Task: find the biaxial strain in the (0001) plane at which the density of AlGa2N3 (P3m1) reaches 4.975 g/cm³, within 0.010 g/cm³. Each run calculates the density with PBE in Quantum ESPRESSO. Only the settings 0, +1, +2 and +3 % are available for runs.

Run 1 at 0 %: 5.055 g/cm³.

The value is too high, and stretching a crystal usually lowers its density. The next setting is therefore +1 %, with a result of 4.974 g/cm³. This is within the tolerance, so the search ends.